At which biaxial strain in the (010) plane does the volume per atom of Al4Ga4PN7 (Cm) come to 12.072 Å³, within 0.040 Å³? We answered this with PBEsol calculations in VASP 6.6.1. Only -2.4, -1.2, 0, +1.2 and +2.4 % are available as settings for the runs.

The first run, at -1.2 %, gives 11.702 Å³.

It is known that stretching a crystal usually gives it more volume. The result so far was too low, so the next setting was 0 %. This gave 11.889 Å³.

From a straight line through the last two results, the target lies at about +1.2 %. At +1.2 %, the closest setting, the value is 12.088 Å³.

The result is close enough to 12.072 Å³, so no further runs were needed.

All runs described above are collected in the following table, in order.

```
strain (%),volume per atom (Å³)
-1.2,11.702
0,11.889
1.2,12.088
```